The question is which of 8 crystals that contain selenium has a shear modulus of 84.3 GPa, within 0.5 GPa. The shear modulus is calculated for one candidate at a time, with PET-MAD-S 1.6 in UPET 0.3.1.

The table below gives the formation energy for each candidate. These values come from earlier calculations.

```
candidate    structure  formation energy (eV/atom)
Pb3TeSeS          P3m1                       −0.62
V2SeS             C2/m                       −0.84
GeSeS               C2                       −0.36
MgZn4Te3Se2      I-4m2                       −0.81
Cd3HgTe3Se         R3m                       −0.51
Hg4TeSe3            Cm                       −0.24
Pb2SeS            P2/m                       −0.69
Cu2SeC2SN2          Pm                        0.15
```

For crystals that contain selenium, earlier results link formation energy and shear modulus. When the formation energy is higher, the shear modulus is mostly lower. This guides the search.

The first crystal tried is MgZn4Te3Se2. The result is 23.8 GPa. Since the result is too low, the next candidate has a lower formation energy. It is V2SeS, whose formation energy is −0.84 eV/atom. The calculation gives 84.1 GPa. At 84.1 GPa, V2SeS meets the target. This took two runs.